**Screening of crystals that contain tin for minimum direct gap**

Among 8 crystals that contain tin, a crystal with a minimum direct gap of 3.8 eV within 0.1 eV is sought. The minimum direct gap is obtained for one candidate after another from r2SCAN calculations in VASP 6.6.1. The crystal structures used here had previously been relaxed with PBEsol.

For all candidates, the mean atomic mass is available in advance, as given in the following table.

| candidate | structure | mean atomic mass (u) |
|---|---|---|
| Si3SnO8 | P3m1 | 27.58 |
| SrSnO3 | I4/mcm | 50.87 |
| SnSiO4 | P321 | 35.13 |
| Ge4SnTe4Se | R3m | 99.86 |
| BaSrTiSnO6 | I-4 | 48.75 |
| SnO2 | P6_222 | 50.24 |
| HfTiSn2O6 | I4mm | 55.98 |
| NaLaSn2O6 | P4/mmm | 49.53 |

Previous results for crystals that contain tin suggest that a higher mean atomic mass is mostly accompanied by a smaller minimum direct gap. The next candidate is chosen on this basis.

Starting with NaLaSn2O6, the calculation yields a minimum direct gap of 3.0 eV.

Since the result falls short of the target, the next candidate should have a lower mean atomic mass. This is SnSiO4 (35.13 u), which gives 2.9 eV.

The result for SnSiO4 moved away from the target, contrary to the rule of thumb. This indicates that the mean atomic mass is not the sole factor. The search continues. To raise the result, the next crystal has a lower mean atomic mass: Si3SnO8, at 27.58 u. Its calculation gives 3.8 eV.

This is the crystal in question, and no further candidates are examined.